Tuning the strain normal to the plane of NaBiS2 (R-3m) through the biaxial strain in the (0001) plane

The task was to set the biaxial strain in the (0001) plane so that NaBiS2 (R-3m) had a strain normal to the plane of -0.659 %, within 0.100 %. Calculations with PBEsol in VASP answered it. Runs were possible only at -1.6, -0.8, +0.8 and +1.6 %.

The search began at +1.6 %, which gave -1.403 %.

A crystal that is stretched in a plane usually gets thinner across it. The value so far was too low, so this fixed the side to search. We ran -0.8 % and obtained 0.696 %.

We drew a straight line through the last two results. It hit the target near +0.75 %. We ran the closest setting, +0.8 %, and got -0.697 %.

This was within the tolerance. The search stopped.